Here the question is which of 12 crystals that contain sulfur reaches a mean nearest-neighbour distance of 2.1206 Å within 0.0200 Å, answered by calculating one candidate at a time with LDA in CP2K 2026.2. The table that follows gives the mean atomic mass of each candidate, known in advance.

\begin{tabular}{lrr}
\hline
candidate & structure & mean atomic mass (u) \\
\hline
Zn4SeS3 & Cm & 55 \\
CdS & zinc blende & 72 \\
Cd5Se4S & R3m & 91 \\
MgCdSeS & R3m & 62 \\
SiS2 & P3\_221 & 31 \\
Sn3Pb3SeS5 & Cm & 101 \\
Mn2SeS & P4mm & 55 \\
Hg5TeS4 & I-4m2 & 126 \\
SnPbSeS & Pmm2 & 109 \\
MoSeS & C2/m & 69 \\
VCuSeS & Pmm2 & 56 \\
MgZn3Se2S2 & C2 & 55 \\
\hline
\end{tabular}

The choice of candidates was guided by earlier results for crystals that contain sulfur, in which those with a higher mean atomic mass mostly show a larger mean nearest-neighbour distance.

Calculation starts with MgZn3Se2S2, which gives 2.3511 Å. The value lies above the target. The search therefore moves to SiS2, whose mean atomic mass of 31 u is lower, and obtains 2.1298 Å. This matches 2.1206 Å within the tolerance, and the search ends with this crystal.